Selecting from crystals that contain selenium by target effective hole mass

Calculations with AM05 in SIESTA 5.4.2 are run on one candidate at a time to find which of 10 crystals that contain selenium has an effective hole mass of 0.313 mₑ, within 0.030 mₑ.

Earlier calculations supply the minimum direct gap for the candidates, tabulated here.

\begin{tabular}{lr}
\hline
candidate & minimum direct gap (eV) \\
\hline
Sr2SeSO2 (R3m) & 0.5 \\
MgCd2HgSe4 (Cm) & 0.7 \\
BeCd3Te2Se2 (P3m1) & 0.6 \\
Mg4Te2SeS (C2/m) & 0.5 \\
Cd2SeS (P-4m2) & 0.9 \\
Na8SeS3 (Pm-3m) & 2.4 \\
Mg3PbSe2S2 (Cmmm) & 2.2 \\
Zn2SeS (P-4m2) & 1.8 \\
ZnCd3Te3Se (R3m) & 0.5 \\
CdSnPb2Se4 (R3m) & 0.3 \\
\hline
\end{tabular}

Earlier results for crystals that contain selenium show that those with a larger minimum direct gap mostly have a larger effective hole mass, which guides the choice.

1. First comes ZnCd3Te3Se. Its effective hole mass is 0.177 mₑ.
2. Below target. Next is Cd2SeS, whose minimum direct gap is larger, at 0.9 eV. It returns 0.245 mₑ.
3. The last result is too low, so a crystal with a larger minimum direct gap comes next: Zn2SeS, at 1.8 eV. It gives 0.323 mₑ.

The result is close enough to the target, and the search among crystals stops here.